Target: minimum direct gap of ScZnInO4 (R3m) equal to 1.934 eV, tolerance 0.005 eV. Variable: biaxial strain in the (0001) plane. Method: LDA. Program: VASP. Runs are available only at the following settings: -1, 0, +1 and +2 %.

The first run is made at +2 % and gives 1.837 eV. The initial run, at the outermost available setting, gave a value that is too low. One side of the range is left. 0 % is tried next and yields 1.924 eV. Direction correct, step insufficient. Next run at -1 %: 1.937 eV. This value lies within the tolerance around the target of 1.934 eV, so the search stops here.